The question here is at which biaxial strain in its plane the film height of ZrTiPtS6 (single layer) reaches 2.805 Å, within 0.005 Å. We answer it with calculations using r2SCAN in VASP 6.6.1. Keep in mind that runs exist for 0, +0.75, +1.5 and +3 % only.

At 0 %, the first run gives 2.848 Å.

The first run was made at an extreme setting, and the result was above the target. Only one side of the range is left to try. With +0.75 % the value is 2.820 Å.

A linear estimate from the last two runs puts the target near +1.15 %. We use the closest available setting, +1.5 %, and get 2.793 Å.

For the settings available, 2.805 Å cannot be hit. It lies between the results of the neighbouring settings +0.75 % and +1.5 %, and neither is within the tolerance. The nearest result is 2.793 Å, from +1.5 %. Drawing a straight line between the two gives about +1.17 % for the target.